**Searching crystals that contain thorium for a target maximum zone-centre phonon frequency without LO shift**

We search 10 crystals that contain thorium for a maximum zone-centre phonon frequency without LO shift of 186.56 cm⁻¹, with a tolerance of 20.00 cm⁻¹. Candidates are calculated one by one using PET-OMat-S in UPET 0.3.1.

Known values of the volume per atom from earlier calculations are given for all candidates in the table below.

| candidate | structure | volume per atom (Å³) |
|---|---|---|
| ThAs | CsCl type | 24.48 |
| ThIn4C4 | I4/m | 16.64 |
| ThRu2Sn2 | I4/mmm | 21.86 |
| ThMn2Si2 | I4/mmm | 16.60 |
| ThCo2 | P6/mmm | 17.86 |
| ThSb | CsCl type | 28.82 |
| ThFe2H2 | P6/mmm | 11.61 |
| ThFe2Si2 | I4/mmm | 15.69 |
| ThRu2Ge2 | I4/mmm | 18.50 |
| ThZn4Co | Cmcm | 17.73 |

Among crystals that contain thorium, a larger volume per atom has mostly gone with a lower maximum zone-centre phonon frequency without LO shift in earlier results. The search uses this to choose candidates.

Starting with ThFe2Si2, we get 411.08 cm⁻¹. We need a lower value and therefore a larger volume per atom. The next candidate, ThRu2Sn2 (21.86 Å³), yields 252.31 cm⁻¹. Drawing a straight line through the last two results gives a volume per atom of about 24.42 Å³ for the target. Next, then, is ThAs (24.48 Å³), with 131.19 cm⁻¹. The earlier results narrow the wanted volume per atom to the range from 21.86 Å³ to 24.48 Å³. None of the candidates not yet computed lies inside it, so the search stops here. The result closest to 186.56 cm⁻¹ was that of ThAs, 131.19 cm⁻¹.